Search over strain along [0001] under uniaxial stress for the minimum direct gap of ScAl2GaO6 (R3)

At which strain along [0001] under uniaxial stress does ScAl2GaO6 (R3) have a minimum direct gap of 4.70 eV? Tolerance 0.01 eV. Runs use PBEsol in Quantum ESPRESSO. We can compute at 0, +0.5, +1 and +1.5 % and at no other settings.

Started at 0 %. Result: 4.62 eV. The value from the first run was too low. That run was already at an end of the available settings. So the search moves to the one side left. Next is +1 %, with 4.70 eV. This meets the target of 4.70 eV. Done after two runs.